### Searching among sheets that contain hafnium for a prescribed ionisation energy

We seek, among 8 sheets that contain hafnium, a crystal with an ionisation energy of 5.83 eV to within 0.02 eV. Each candidate is calculated in turn with optB86b-vdW, using VASP 6.6.1. It should be said that the structures were not relaxed in these calculations but had been relaxed beforehand with PBE+D3(BJ). As a starting point, the following table lists the band gap for each candidate, as known from earlier calculations.

| candidate | form | band gap (eV) |
|---|---|---|
| ZrHf2S6 | single layer | 1.15 |
| Zr2HfS6 | single layer | 1.10 |
| HfS3 | 2 layers | 1.02 |
| HfS2 | 5 layers | 0.98 |
| HfSe2 | parallel, Se over Se | 0.56 |
| ZrHfS4 | 2 layers | 1.02 |
| ZrHfSe2S2 | 2 layers | 0.37 |
| Hf2TiS6 | 2 layers | 0.49 |

In earlier results for sheets that contain hafnium, the band gap and the ionisation energy have mostly risen together, so that a larger band gap points to a higher ionisation energy. This serves as a guide for the search.

1. We begin with HfS2, for which the calculation gives 6.39 eV.
2. As the last result is too high, we move to ZrHfSe2S2, whose band gap is smaller at 0.37 eV, and obtain 5.83 eV.

The value lies within the tolerance, so this is the crystal the search was meant to find.